Using PBEsol in GPAW, the pressure is varied until the density of SrTiO3 (cubic perovskite) lies within 0.020 g/cm³ of 5.608 g/cm³. The available settings were limited to 0, 5, 10 and 20 GPa.

With the setting at 0 GPa, the first result is 5.141 g/cm³. It is known that pressure raises the density. With the current value too low, this points to 5 GPa, and the result there is 5.273 g/cm³.

According to a straight line through the two latest runs, the target should be met near 17.7 GPa. The nearest setting, 20 GPa, gives 5.616 g/cm³. Here the target of 5.608 g/cm³ is met within the tolerance, after three runs in total.

In the table below, the runs described so far are listed in the order in which they were carried out.

```
pressure (GPa)  density (g/cm³)
0                         5.141
5                         5.273
20                        5.616
```